Among 13 crystals of space group Cm, one is sought whose density lies within 0.1 g/cm³ of 5.7 g/cm³. The density is obtained candidate by candidate from GFN1-xTB calculations in tblite 0.8.0. Each candidate's mean atomic mass, known beforehand, is given in the table below.

| candidate | mean atomic mass (u) |
|---|---|
| Si5Sn7 | 80.95 |
| AlGa3SbAs3 | 72.83 |
| Si6Ge4SnC | 49.15 |
| AlGa6As5N2 | 60.57 |
| Al2Ga3As4P | 59.38 |
| Al2Ga6As7P | 64.23 |
| AlGa5As6 | 68.76 |
| Si2Ge2Sn | 64.03 |
| Si5Sn2Pb | 73.13 |
| Ge2Sn | 87.99 |
| Si7Ge3 | 41.45 |
| Ge3Sn5 | 101.43 |
| Ga5SbAs4 | 77.01 |

Earlier results for crystals of space group Cm show that those with a higher mean atomic mass mostly have a higher density. This guides the choice of candidate. For Al2Ga6As7P, the first candidate, the density comes out at 4.6 g/cm³. The result falls short of the target. The next candidate is therefore Ge2Sn, whose mean atomic mass is higher at 87.99 u, and it yields 5.4 g/cm³. A linear estimate from the last two results places the target near a mean atomic mass of 96.90 u. The closest remaining candidate is Ge3Sn5, at 101.43 u, which yields 5.7 g/cm³. That result is within the tolerance, and this crystal is therefore the one sought.